Locating the share of Ti replaced by Nb at which TiH2 (fluorite) attains a given shear modulus

To establish the share of Ti replaced by Nb that gives TiH2 (fluorite) a shear modulus of 55.07 GPa (tolerance 4.00 GPa), a series of PBEsol calculations was performed with VASP 6.6.1. Runs are available at 25, 50, 75 and 100 % and at no other settings.

The search started at 25 %, where the value obtained was 9.11 GPa.

The result at the limiting setting was too low, which left a single direction open for the search. The value obtained with 75 % was 75.07 GPa.

A linear estimate based on the last two runs places the target near 60 %. We therefore calculated at 50 %, the closest available setting, and obtained 56.75 GPa.

With this value inside the tolerance, the search was concluded.